# Search for a target maximum zone-centre phonon frequency without LO shift among crystals that contain scandium

The aim is to find, among 10 crystals that contain scandium, a crystal whose maximum zone-centre phonon frequency without LO shift equals 762.32 cm⁻¹ to within 10.00 cm⁻¹. Candidates are evaluated successively by MACE-MPA-0 calculations with MACE.

The following table gives the bulk modulus of the candidates, taken from previous calculations.

```
candidate   structure  bulk modulus (GPa)
ScFeAu2O4       P-3m1                 130
ScFeBi2O6         R-3                  97
ScBiTeO2         I4mm                  79
CuScO2       P6_3/mmc                 139
YSc4N5           C2/m                 179
Ba2ScCu3O7       Pmmm                  81
LiScPb2O6       P-31m                 123
Sr2ScNbO6        Amm2                 123
Sc6In2O         Fm-3m                  73
ScTaGe2O8         I-4                 201
```

The choice of the next candidate is informed by earlier results for crystals that contain scandium, in which the maximum zone-centre phonon frequency without LO shift tends to be higher where the bulk modulus is higher.

The first candidate is ScFeBi2O6, with a calculated maximum zone-centre phonon frequency without LO shift of 610.73 cm⁻¹. The result being too low, the search proceeds to CuScO2, whose bulk modulus of 139 GPa is higher. It returns 720.48 cm⁻¹. The value lies below the target. The next candidate, YSc4N5, has a higher bulk modulus of 179 GPa and gives 612.80 cm⁻¹. For YSc4N5, the value departed from the target against expectation, so the bulk modulus alone does not determine the outcome. The search proceeds nonetheless. With the result too low, ScTaGe2O8 is selected for its higher bulk modulus (201 GPa). Its calculated value is 761.12 cm⁻¹. With this result, the desired crystal has been found after four runs in total.